## Selection of a crystal from crystals that contain phosphorus by its Debye temperature

Among 9 crystals that contain phosphorus, one with a Debye temperature of 316.0 K (within 10.0 K) is sought. Candidates are calculated one after the other with MACE-MPA-0+D3(BJ) in MACE 0.3.16.

The known values of mean atomic mass for all candidates are given in the following table.

| candidate | mean atomic mass (u) |
|---|---|
| InP (zinc blende) | 72.90 |
| Al2GaIn4P7 (R3m) | 57.13 |
| MgSiP2O8 (Amm2) | 20.19 |
| Al4As3P (P-43m) | 45.46 |
| Al4SbAsP2 (P-42m) | 45.82 |
| Al3As2P (Imm2) | 43.63 |
| GaInP2 (P3m1) | 61.62 |
| Al4Ga4PN7 (Cm) | 32.24 |
| Hg2GeSnAs3P (P1) | 106.03 |

Among crystals that contain phosphorus, Debye temperature mostly falls as mean atomic mass rises according to earlier results. This trend was used to pick the next candidate.

Al4SbAsP2 was calculated first and gives 392.7 K.

To bring the result down, Al2GaIn4P7 was tried, having a higher mean atomic mass of 57.13 u. It gives 341.9 K.

A linear estimate from the last two results places the target near a mean atomic mass of 62.90 u. The closest remaining candidate is GaInP2, at 61.62 u, which gives 317.7 K.

With the target of 316.0 K matched within tolerance, the search ends at this crystal after three runs.